**Identifying, among crystals that contain yttrium, a crystal with the required band gap**

To identify, among 16 crystals that contain yttrium, a crystal with a band gap of 1.2 eV to within 0.1 eV, LAK calculations in VASP are carried out for one candidate after another. Structural relaxation had been carried out in advance with PBEsol.

The mean atomic mass is already known for every candidate and is listed in the following table.

```
candidate,mean atomic mass (u)
YAs3O8 (Cm),36.81
Y2MgCdNi (Cmmm),74.64
Y2AlInN4 (R3m),46.96
Y2Pd2SiTe (R3m),91.06
YScInN3 (Cmmm),48.45
Y6ScAlN8 (P2/m),44.84
YNbO4 (P2_1),40.97
YAl3O6 (R3),26.58
Y3Mg2Tl (P-3m1),86.62
Y2Sc2Al3N7 (Cm),31.91
Y2TaNbO8 (P1),48.30
YNbCu2Si4 (P4mm),52.66
YSc4N5 (I4/m),33.88
YAlNi (P-62m),58.19
YAl2InN4 (R3m),39.21
Y6AlGaN8 (P3m1),46.39
```

In earlier results for crystals that contain yttrium, the mean atomic masses and band gaps have mostly moved in opposite directions, a higher mean atomic mass usually meaning a smaller band gap. The selection follows this pattern.

The calculation for YAlNi, the first candidate, yields 0.0 eV. To raise the result, a candidate with a lower mean atomic mass is needed, and Y6AlGaN8 (46.39 u) is calculated next, giving 1.7 eV. Joining the last two results by a straight line suggests a mean atomic mass near 49.86 u. Among those left, YScInN3 (48.45 u) is the nearest and gives 1.2 eV. This is the crystal that was looked for, and no further candidates need be examined.